A search among crystals that contain silver for a given elastic constant C44

The question here is which of 13 crystals that contain silver has an elastic constant C44 of 37.35 GPa, within 2.00 GPa. The elastic constant C44 is calculated one candidate at a time with PBEsol in GPAW.

The table below gives the formation energy of the candidates, as obtained in earlier calculations.

```
candidate,formation energy (eV/atom)
Al2CuAg (P-6m2),-0.0993
NaAgCl2 (P4/mmm),-1.1393
LiAgPtSn (F-43m),-0.4383
ScAgS2 (R-3m),-1.2194
CuAgSn (I4/mmm),0.0107
Ag3Au (P4/mmm),-0.0311
AlCuAg (half-Heusler),0.0983
InAgSe2 (P-4m2),-0.3596
AgMo3 (Cu3Au type),0.3695
CoAg (P4/nmm),0.2278
InCd2AgSe4 (I-42m),-0.4670
KAgCl2 (P4/mmm),-1.1253
LiLaAg2 (P4/mmm),-0.0958
```

The choice of candidates is guided by earlier results for crystals that contain silver, in which a higher formation energy mostly came with a higher elastic constant C44. A first calculation, for NaAgCl2, yields 9.66 GPa. Since the value is too low, the next candidate is KAgCl2, with a higher formation energy of -1.1253 eV/atom. Its result is 6.99 GPa. The result for KAgCl2 moved away from the target, against the rule of thumb. The formation energy is evidently not all that counts, and the search continues. To bring the value up, we go to a higher formation energy. The candidate InCd2AgSe4, at -0.4670 eV/atom, gives 21.57 GPa. A straight line through the last two results places the target at a formation energy of about 0.2455 eV/atom. The closest remaining candidate is CoAg (0.2278 eV/atom), which gives 68.73 GPa. Following a straight line through the last two results, the target should lie near a formation energy of -0.2345 eV/atom. The closest remaining candidate, InAgSe2 at -0.3596 eV/atom, gives 20.17 GPa. From a linear estimate through the last two results, the target lies near a formation energy of -0.1518 eV/atom. The closest remaining candidate is Al2CuAg, at -0.0993 eV/atom, which gives 38.37 GPa. The search is complete after six runs, with this crystal as the result.